The aim is to find, by calculation with PBEsol in VASP, the biaxial strain in the (001) plane for which the strain normal to the plane of Al3InBi3As (Cm) equals -1.271 % within 0.200 %. Calculations are available at -2.4, -1.2, +1.2 and +2.4 % and at no other settings.

At -2.4 %, the starting point, the result is 2.338 %. With the current result too high, the next step follows from the fact that a crystal that is stretched in a plane usually gets thinner across it. That step is +1.2 %, and its value is -1.198 %. Here the result agrees with the target of -1.271 % to within the tolerance, and the search closes after two runs.